**Matching a wanted formation energy within crystals that contain iodine**

We search 12 crystals that contain iodine for a formation energy of −0.835 eV/atom, within 0.040 eV/atom, calculating one candidate after another with PET-OMat-S in UPET.

The table shows the mean nearest-neighbour distance of every candidate, taken from earlier calculations.

| candidate | mean nearest-neighbour distance (Å) |
|---|---|
| Ag2IBr (P4/nmm) | 2.8761 |
| NaLaBiI (P4/mmm) | 3.3106 |
| Mg3CdI2N2 (Cmm2) | 2.2933 |
| LiAuI2 (R3m) | 2.7956 |
| Na3LiI4 (R-3m) | 3.1846 |
| Cs4Sn3PbI12 (Pm) | 3.3277 |
| Ti2PI (P-6m2) | 2.6004 |
| Cs2MnPtI6 (P-3m1) | 3.1112 |
| NaLaPI (P4/mmm) | 3.0291 |
| Rb2HgPdI6 (I4/mmm) | 2.9936 |
| CsMnI3 (P6_3/mmc) | 3.1719 |
| Pd8PI (P-4) | 2.4057 |

We can use what is known for crystals that contain iodine. In earlier results, those with a larger mean nearest-neighbour distance mostly had a lower formation energy, so that is how we pick.

The first calculation, for Cs4Sn3PbI12, gives a formation energy of −1.114 eV/atom. Too low, which points to a smaller mean nearest-neighbour distance. NaLaPI, at 3.0291 Å, gives −1.238 eV/atom. The result for NaLaPI moved away from the target, against the rule of thumb, so mean nearest-neighbour distance is not all that counts. We continue. Since that is too low, we choose Ti2PI, with a smaller mean nearest-neighbour distance of 2.6004 Å, and obtain −0.684 eV/atom. Drawing a line through the last two points, the target sits near a mean nearest-neighbour distance of 2.7172 Å. LiAuI2 comes closest with 2.7956 Å and gives −0.690 eV/atom. Since that is too high, we choose Ag2IBr, with a larger mean nearest-neighbour distance of 2.8761 Å, and obtain −0.356 eV/atom. That run for Ag2IBr moved away from the target. Mean nearest-neighbour distance does not settle it by itself, and we carry on. Since that is too high, we choose Rb2HgPdI6, with a larger mean nearest-neighbour distance of 2.9936 Å, and obtain −0.863 eV/atom. That matches the target −0.835 eV/atom within the tolerance, so this is the crystal we wanted.